### Determination of the thickness of a film with (11-20) faces at which ZnBeO2 (P3m1) attains a prescribed band gap

For ZnBeO2 (P3m1), the thickness of a film with (11-20) faces is sought at which the band gap amounts to 2.349 eV, with a tolerance of 0.010 eV. Calculations with LDA in GPAW 26.7.0 serve to find it. The geometries had been obtained in advance by relaxation with PBE. The settings open to calculation are restricted to 4.5, 5.9, 7.4 and 8.9 Å.

The starting point is 5.9 Å, for which 2.497 eV is found. Because the value is too high and the direction of the required change is not yet known, a second calculation is performed at 4.5 Å. The result is 2.573 eV. This step proved to be in the wrong direction. The next calculation, on the opposite side at 7.4 Å, gives 2.406 eV. The direction of the last step was correct, but its size was too small. At 8.9 Å, further along, 2.348 eV is obtained. This value lies within the tolerance of the target, so the search is concluded after four runs.